Calculations with non-SCC DFTB, run in DFTB+, are used to locate the biaxial strain in the (0001) plane at which the volume per atom of Si3N4 (P6_3/m) comes to 10.8 Å³, with a tolerance of 0.1 Å³. Calculations are available at -2.4, -1.2, 0, +1.2 and +2.4 % and at no other settings.

The first run, at -1.2 %, gives 10.3 Å³.

With the current result too low, the next step follows from the fact that stretching a crystal usually gives it more volume. That step is +1.2 %, and its value is 10.6 Å³.

According to a straight line through the two most recent results, the target lies at about +2.8 %. Since the nearest setting available is +2.4 %, the next run is made there and gives 10.8 Å³.

Here the result agrees with the target of 10.8 Å³ to within the tolerance, and the search closes after three runs.

In the table below, the runs are listed once more, in the order in which they were performed.

```json
[
  {"strain (%)": -1.2, "volume per atom (Å³)": 10.3},
  {"strain (%)": 1.2, "volume per atom (Å³)": 10.6},
  {"strain (%)": 2.4, "volume per atom (Å³)": 10.8}
]
```